The aim was to find the biaxial strain in the (0001) plane at which the mean nearest-neighbour distance of ScFeBi2O6 (R3) reached 2.087 Å, within 0.001 Å. This was determined by calculations with SevenNet-0 in SevenNet 0.13.0. No settings other than -2, -1, 0, +1 and +2 % could be used for the runs.

At 0 %, the initial calculation yielded 2.092 Å. The current value was too high, and because stretching a crystal usually moves its atoms apart, the search turned to the side this implied. At -1 % the result was 2.087 Å. This value satisfied the tolerance set for the target, and the search finished after two runs in total.